Nb3Ru2N5 (R-3m): finding the pressure that gives the wanted lattice parameter a

We calculate the lattice parameter a of Nb3Ru2N5 (R-3m) with PBE in the unnamed code at several values of the pressure, and stop when it reaches 3.1921 Å within 0.0010 Å. At present the workflow accepts just the settings 0, 3, 6, 9 and 12 GPa.

The first result is 3.2016 Å, at 0 GPa.

The result so far is too high. Since pressure usually shortens the lattice parameters, the search moves to 3 GPa, which gives 3.1970 Å.

Drawing a straight line through the last two results, we expect the target at about 6.2 GPa. The closest setting we can use is 6 GPa, which gives 3.1922 Å.

This is within the tolerance, so the search ends.